Finding the thickness of a film with (001) faces at which ScN (rock salt) reaches a given work function

In this exercise we look for the thickness of a film with (001) faces at which ScN (rock salt) has a work function of 3.757 eV, within 0.005 eV. The calculations are done with LDA in the unnamed plane-wave code. We are restricted to the settings 6.8, 11.3, 15.8 and 20.3 Å, and no other runs can be performed.

Starting at 15.8 Å, we find 3.818 eV.

Because the value is too high and one point fixes no direction, we take a second point at 6.8 Å, where we find 3.758 eV.

The result lies within the tolerance, and the search for 3.757 eV is complete after two runs.